# Screening films with (100) faces for a target ionisation energy

To find a crystal among 12 films with (100) faces with an ionisation energy of 7.619 eV, within 0.100 eV, the candidates were calculated one by one with PBE, using CP2K 2026.2. These calculations were based on structures that had earlier been relaxed with PBEsol.

Values of the band gap for all candidates came from earlier calculations and are shown below.

| candidate | crystal structure | film | band gap (eV) |
|---|---|---|---|
| ZrTiO4(100) | C2 | 7.3 Å | 3.1 |
| YSc4N5(100) | C2/m | 9.3 Å | 0.6 |
| Pb6TeSe2S3(100) | C2/m | 19.2 Å | 0.2 |
| TaBiTe4(100) | Pmn2_1 | 5.8 Å | 0.3 |
| CsTlP2S6(100) | Imm2 | 7.1 Å | 1.7 |
| Sn4PbSe5(100) | I4/mmm | 8.5 Å | 0.7 |
| Sr2HfSnO6(100) | I4/m | 8.5 Å | 2.4 |
| Pb6SeS5(100) | C2/m | 12.6 Å | 1.0 |
| SiGe2Sn(100) | Pmn2_1 | 8.2 Å, H-capped | 1.1 |
| Y2Si3N4O3(100) | P-42_1m | 3.8 Å | 2.6 |
| TaBO4(100) | I4_1/amd | 9.3 Å | 3.0 |
| SiGe(100) | I-4m2 | 5.9 Å, H-capped | 1.5 |

For films with (100) faces, a larger band gap had mostly coincided with a higher ionisation energy in earlier results, so candidates were selected with this in mind.

The first candidate was Sn4PbSe5(100), whose ionisation energy came out as 4.465 eV. The value fell short of the target, and ZrTiO4(100), whose band gap of 3.1 eV was larger, was calculated next. It gave 7.608 eV. It was thus the crystal the search had aimed at, and no further candidates were examined.